The question here is which of 14 crystals that contain boron has a shear modulus of 36 GPa, within 7 GPa. We calculate the shear modulus for one candidate at a time, using PET-OMAD-S in UPET 0.3.1. We start from results that are already available. Earlier calculations give the following values of formation energy for the candidates.

| candidate | structure | formation energy (eV/atom) |
|---|---|---|
| Lu2HfB6 | R-3m | −0.763 |
| BaBC7 | Amm2 | −0.173 |
| Cd3Sn3B2C2 | P-6m2 | 0.934 |
| In2B2SbAs2P | C2 | 0.056 |
| Ta2MoB6 | R-3m | −0.589 |
| B3Sb2As | P3m1 | 0.291 |
| AlBP2 | P-4m2 | −0.259 |
| TaNbB2 | P4/mmm | −0.612 |
| HfV2B6 | R-3m | −0.821 |
| Ga3B2Sb2P3 | R3m | 0.020 |
| AlB2N3 | P3m1 | −1.084 |
| AlB5N6 | P3m1 | −1.165 |
| GaInB2N4 | P3m1 | −0.247 |
| Ga3B3Sb4As2 | Cm | 0.147 |

In crystals that contain boron, as earlier results show, the shear modulus mostly decreases as the formation energy becomes higher. This served as our guide in the search.

The first candidate is Lu2HfB6, and its shear modulus comes out as 178 GPa.

The result is above the target. We therefore pick Ga3B3Sb4As2, whose formation energy is higher at 0.147 eV/atom, and obtain 44 GPa.

The next candidate is chosen with a straight line through the last two results, which meets the target at a formation energy of about 0.201 eV/atom. This is closest to B3Sb2As (0.291 eV/atom), which gives 80 GPa.

Against expectation, B3Sb2As took us further from the target. The formation energy is clearly not the only factor, so we keep searching. To bring the value down, we take Cd3Sn3B2C2, which has a higher formation energy (0.934 eV/atom). This gives 32 GPa.

This is the crystal we were looking for, so the search ends here.